Sought is the share of Si replaced by Al at which PtSi (Pnma) has a lattice parameter a of 5.597 Å (within 0.003 Å). Calculations with r2SCAN in VASP are used for this. No settings other than 0, 6.25, 12.5 and 25 % are accessible for the runs.

The first run is made at 6.25 %, and 5.603 Å is obtained.

The value is too high. Since the direction is not yet known, 0 % is tried next, and 5.621 Å is obtained.

The last step went the wrong way, so 12.5 %, on the other side, is tried next. It gives 5.595 Å.

The result lies close enough to the target, and no further runs are needed. In total, three runs were made.